### The in-plane stress of Si5GeC4 (I-4) as a function of biaxial strain in the (001) plane: locating a target value

We look for the biaxial strain in the (001) plane that brings the in-plane stress of Si5GeC4 (I-4) to -3.59 GPa, allowing a tolerance of 0.30 GPa. The calculations use PBE in the unnamed plane-wave code. Since calculations could be done at -1, -0.5, +0.5 and +1 % only, the question must be answered among these values.

We begin at -0.5 % and obtain -1.68 GPa. The value so far is too high. Since more stretching needs more tensile stress, the next setting to try is -1 %, which gives -3.42 GPa. We have thus reached -3.59 GPa within the tolerance, and the search finishes here.